## Biaxial strain in the (001) plane as a means of setting the strain normal to the plane of HgI2 (P4_2/nmc)

Using Quantum ESPRESSO with PBE+D3(BJ), we determine the biaxial strain in the (001) plane at which the strain normal to the plane of HgI2 (P4_2/nmc) comes to 3.50 %, allowing a tolerance of 0.30 %. Runs are limited to -2.4, -1.2, +1.2 and +2.4 %, and no intermediate settings are available.

A first calculation is made at +1.2 % and gives -1.73 %. Physically, a crystal that is stretched in a plane usually gets thinner across it. As the value so far is too low, the next run was made with -2.4 %, which yields 3.32 %. This agrees with the target of 3.50 % within the tolerance, and the search ends after two runs.